**Density of states near the Fermi level as a criterion for choosing among crystals that contain titanium**

Calculations with MS1 in VASP 6.6.1 are made, one candidate after another, to find which of 9 crystals that contain titanium reaches a density of states near the Fermi level of 0.534 states/eV per atom within 0.010 states/eV per atom. Structural relaxation preceded these calculations and was carried out with r2SCAN.

The mean atomic mass is already known for each candidate and is listed below:

| candidate | structure | mean atomic mass (u) |
|---|---|---|
| TiNiSiGe | Pmn2_1 | 51.82 |
| Ti2WSiC4 | P3m1 | 44.46 |
| Ti2TaSiC4 | P3m1 | 44.10 |
| Ti3WSi2Ge2 | Pmmm | 66.11 |
| Ti3TaSi2Ge2 | Pmmm | 65.75 |
| HfTiIr6 | Fm-3m | 172.46 |
| TiCu | P4/nmm | 55.71 |
| TiCoGe | P-62m | 59.81 |
| Ti2VSiC4 | P3m1 | 27.85 |

Among crystals that contain titanium, a higher mean atomic mass has generally gone together with a higher density of states near the Fermi level in earlier results, and the search makes use of this. The first candidate is Ti2VSiC4, for which the density of states near the Fermi level comes out as 0.336 states/eV per atom. The value lies below the target. The search therefore turns to Ti3TaSi2Ge2, whose mean atomic mass of 65.75 u is higher, and obtains 0.532 states/eV per atom. The search thus ends with this crystal, whose value matches the target of 0.534 states/eV per atom within the tolerance.